## Choosing the share of C replaced by B that gives NbV2C3 (P-3m1) a target lattice parameter a

This search seeks the share of C replaced by B for which the lattice parameter a of NbV2C3 (P-3m1) equals 3.023 Å within 0.005 Å. All runs are r2SCAN calculations in the unnamed code. Only the settings 0, 33.3, 66.7 and 100 % are available for calculation.

Starting at 66.7 %, the result is 3.075 Å. Too high a value results. A second run at 33.3 % is made to find the direction and gives 3.053 Å. The last step went the right way but not far enough. The next run, further on at 0 %, gives 3.025 Å. This result matches the target of 3.023 Å within the tolerance. The search ends here, after three runs.